Task: find the pressure at which LaPd2Ge2 (I4/mmm) has a lattice parameter a of 4.3816 Å, give or take 0.0040 Å. Each run uses PBE in the unnamed code. Bear in mind that the runs are limited to 0, 2, 4 and 6 GPa.

To begin, we take 0 GPa. This yields 4.4110 Å.

So far the value is too high. Since pressure usually shortens the lattice parameters, the search moves to 4 GPa. The result is 4.3517 Å.

A linear estimate from the last two points puts the target near 2.0 GPa. We run at 2 GPa, the closest setting on offer, and get 4.3800 Å.

The target is met, so the search finishes.